This study addressed the share of Cl replaced by Br required for a density of 3.913 g/cm³ in K2WCl6 (Fm-3m), within 0.050 g/cm³. The density was calculated with SevenNet-l3i5 using SevenNet 0.13.0. Only the settings 0, 33.3, 50, 83.3 and 100 % were available for the calculations.

The search began at 100 %, which gave 4.081 g/cm³. An extreme setting was used first, and its result was too high. This left settings on one side only. Of these, 50 % was calculated next, with a result of 3.609 g/cm³. A linear estimate based on the last two runs gave about 82 %, and the next calculation was made at the nearest setting, 83.3 %. It gave 3.926 g/cm³. The result was accordingly accepted as matching the target of 3.913 g/cm³, and the search was stopped.

All runs described above are listed below in the order in which they were carried out.

```json
[
  {"share replaced (%)": 100, "density (g/cm³)": 4.081},
  {"share replaced (%)": 50, "density (g/cm³)": 3.609},
  {"share replaced (%)": 83.3, "density (g/cm³)": 3.926}
]
```